For Cs2BrCl (P4/mmm), I searched for the biaxial strain in the (001) plane that sets its birefringence to -0.004, within 0.001, using PBEsol in Quantum ESPRESSO. I could only run the calculations at -3, -1.5, 0, +1.5 and +3 %, so the answer has to come from those settings.

My first run, at 0 %, gives 0.003.
That is too high, and one run does not tell me which way to go, so I tried +1.5 % next. It gives -0.001.
Fitting a straight line to the last two runs points to about +2.6 %. The nearest setting, +3 %, gives -0.004.
This is within the tolerance, so the search is over.

Laid out in one place, and in the order in which they were made, the runs look like this.

```
strain (%),"birefringence, extraordinary less ordinary index"
0,0.003
1.5,-0.001
3,-0.004
```